A crystal with a target net spin moment per atom among films that contain silicon

The question is which of 13 films that contain silicon has a net spin moment per atom of 1.17 μB, within 0.04 μB. The net spin moment per atom is calculated with r2SCAN in VASP 6.6.1, one candidate at a time. Structure relaxation was done earlier, with PBE.

For each candidate, the density of states near the Fermi level is known from previous calculations:

```json
[
  {"candidate": "La2Ni2SiC3(010)", "crystal structure": "–", "film": "9 Å, Si at the surface", "DOS within 0.2 eV of the Fermi level (states/eV per atom)": 0.4},
  {"candidate": "Fe2SiGe(100)", "crystal structure": "P2_1", "film": "4.6 Å", "DOS within 0.2 eV of the Fermi level (states/eV per atom)": 0.6},
  {"candidate": "FeRu2Si(110)", "crystal structure": "Heusler", "film": "4.2 Å", "DOS within 0.2 eV of the Fermi level (states/eV per atom)": 0.9},
  {"candidate": "ZrVW2Si4(010)", "crystal structure": "–", "film": "10 Å, V at the surface", "DOS within 0.2 eV of the Fermi level (states/eV per atom)": 0.5},
  {"candidate": "Mn3Si(110)", "crystal structure": "Fm-3m", "film": "8.0 Å", "DOS within 0.2 eV of the Fermi level (states/eV per atom)": 0.9},
  {"candidate": "ZrTiCoSi2(100)", "crystal structure": "I-4m2", "film": "7.6 Å", "DOS within 0.2 eV of the Fermi level (states/eV per atom)": 0.6},
  {"candidate": "TiV3Co3Si2(110)", "crystal structure": "–", "film": "12 Å, Ti at the surface", "DOS within 0.2 eV of the Fermi level (states/eV per atom)": 0.4},
  {"candidate": "LaMnSi2(001)", "crystal structure": "Cmcm", "film": "4.0 Å", "DOS within 0.2 eV of the Fermi level (states/eV per atom)": 0.5},
  {"candidate": "VSi2(0001)", "crystal structure": "P6_422", "film": "8.5 Å", "DOS within 0.2 eV of the Fermi level (states/eV per atom)": 0.4},
  {"candidate": "CoRuSi2(100)", "crystal structure": "P2_1", "film": "9.2 Å", "DOS within 0.2 eV of the Fermi level (states/eV per atom)": 0.4},
  {"candidate": "CoMoSi(110)", "crystal structure": "half-Heusler", "film": "3.9 Å", "DOS within 0.2 eV of the Fermi level (states/eV per atom)": 0.5},
  {"candidate": "V3GaCo3Si2(110)", "crystal structure": "–", "film": "12 Å, Ga at the surface", "DOS within 0.2 eV of the Fermi level (states/eV per atom)": 0.4},
  {"candidate": "Co2PtRuSi4(100)", "crystal structure": "–", "film": "9 Å, Pt at the surface", "DOS within 0.2 eV of the Fermi level (states/eV per atom)": 0.4}
]
```

Earlier results for films that contain silicon point to a rule that holds for most of them: a higher density of states near the Fermi level goes with a larger net spin moment per atom. The candidates were picked on that basis.

1. For Co2PtRuSi4(100), the first candidate, the result is 0.24 μB.
2. Too low. I moved to a higher density of states near the Fermi level with Fe2SiGe(100) (0.6 states/eV per atom), which gives 1.14 μB.

That meets the target of 1.17 μB, and the search stops after two runs.